Goal: find the thickness of a hydrogen-capped film with (111) faces at which the electron affinity of C (diamond) is 0.429 eV, give or take 0.004 eV. The calculations are done with r2SCAN in VASP 6.6.1. The structures used here come from an earlier relaxation with PBEsol. The available settings are 6.2, 8.2, 10.3 and 12.3 Å, and no others can be run.

At 8.2 Å, the first calculation gives 0.485 eV.

The value is too high, but one run does not show the direction. We try 12.3 Å next and get 0.428 eV. With that, the result is inside the tolerance and no further runs are needed.